### Finding the uniaxial strain along z that gives BN (zinc blende) a target band gap

At what uniaxial strain along z does the band gap of BN (zinc blende) reach 4.80 eV, within 0.02 eV? We answer this with r2SCAN calculations in the unnamed plane-wave code. Only -3, -2.5, -2, -1.5, -1, -0.5 and 0 % can be used as settings for the runs.

We started at 0 %, which gives 5.00 eV. Starting from an extreme setting gave a value above the target. That leaves only the settings on one side, and -1 % comes next, at 4.83 eV. The result moved towards the target without reaching it. Going further, to -1.5 %, gives 4.74 eV. No available setting hits 4.80 eV closely enough. It sits between the values for the neighbouring settings -1.5 % and -1 %, with -1 % the closer at 4.83 eV. A linear estimate between the two reaches the target at about -1.17 %.